I look among 15 crystals that contain tellurium for one with a degree of spin polarisation near the Fermi level of 30 %, to within 3 %. Each candidate is calculated in turn with rVV10 in the unnamed code. For each candidate the volume per atom is already known from earlier calculations, as follows.

| candidate | volume per atom (Å³) |
|---|---|
| Re2TeSe2S (P3m1) | 21.519 |
| TiVP2Te6 (C2) | 29.073 |
| MnGeTe3 (R-3) | 28.476 |
| FeTe (P4/nmm) | 22.333 |
| TiZnSnTe4 (R3m) | 30.518 |
| VTe2 (CdI2 type) | 26.584 |
| V2Pb2Te5 (P-3m1) | 30.401 |
| V2Sn2Te5 (P-3m1) | 29.518 |
| VSnTe4 (P2/m) | 30.154 |
| TiTeS (P-6m2) | 23.445 |
| NbFeTe2Se2 (P-6m2) | 23.922 |
| TiHgSnTe4 (R3m) | 31.101 |
| TaReTeSe3 (P3m1) | 23.084 |
| Mn2Pb2Te5 (P-3m1) | 30.003 |
| MgTiSnTe4 (R3m) | 30.495 |

My choice follows earlier results for crystals that contain tellurium, in which a larger volume per atom mostly came with a higher degree of spin polarisation near the Fermi level.

First candidate: V2Sn2Te5. Its degree of spin polarisation near the Fermi level comes out as 92 %.

That is above the target. I move to a smaller volume per atom and take FeTe (22.333 Å³), which gives 29 %.

That is the one. I stop here.